For LuYN2 (P-3m1), the question is which pressure gives a median optical transition energy of 5.172 eV, within 0.040 eV. Calculations with r2SCAN (shifted to the HSE06 gap), run in VASP, are used to answer it. For this question, results exist at 0, 4, 8, 12 and 16 GPa only.

A first calculation at 0 GPa yields 5.377 eV.

The search began at one boundary of the settings, where the value proved too high. Moving to the only side left, it tries 4 GPa and finds 5.182 eV.

Since this lies within the tolerance, the search is finished.